In this exercise we search among 12 crystals of space group Imm2 for one whose minimum direct gap is 2.21 eV within 0.20 eV. Each candidate is calculated in turn with HSE06 in VASP 6.6.1. Before these calculations, the structures were relaxed with PBEsol, a different method. We begin with the mean atomic mass, already known for each candidate and collected in the table.

| candidate | mean atomic mass (u) |
|---|---|
| Zn5TeSe3S | 72.35 |
| Cd3Pb5O8 | 93.83 |
| B3SbP2 | 36.02 |
| Al2In3As2P3 | 64.12 |
| Si2GeSnO8 | 31.29 |
| In2Te3 | 122.49 |
| BaSrHf2O6 | 67.79 |
| Si3Ge2Sn | 58.04 |
| BaSrZr2O6 | 50.34 |
| In2BSbAs2 | 85.34 |
| BaSrTi2O6 | 41.67 |
| Al2GaBi2P | 95.44 |

For crystals of space group Imm2, earlier results indicate that mean atomic mass and minimum direct gap mostly run against each other. A higher mean atomic mass tends to mean a smaller value of minimum direct gap, and we let this steer the search. For Si2GeSnO8, our first candidate, the result is 4.55 eV. The value lies above the target, so the next candidate should have a higher mean atomic mass. We take BaSrHf2O6, with 67.79 u, and obtain 5.55 eV. With BaSrHf2O6 the value moved the wrong way, which shows that the mean atomic mass is not the only thing that matters. We carry on. We are above the target and therefore move to a higher mean atomic mass. For In2Te3, at 122.49 u, we find 0.90 eV. We are below the target and therefore move to a lower mean atomic mass. For Al2GaBi2P, at 95.44 u, we find 0.20 eV. This time the rule of thumb fails: Al2GaBi2P lies further from the target than before, so the mean atomic mass cannot be all that counts. The search continues. Since the result is too low, we choose Zn5TeSe3S, whose mean atomic mass of 72.35 u is lower. The calculation gives 2.19 eV. With this result the search ends, since the crystal matches the target of 2.21 eV.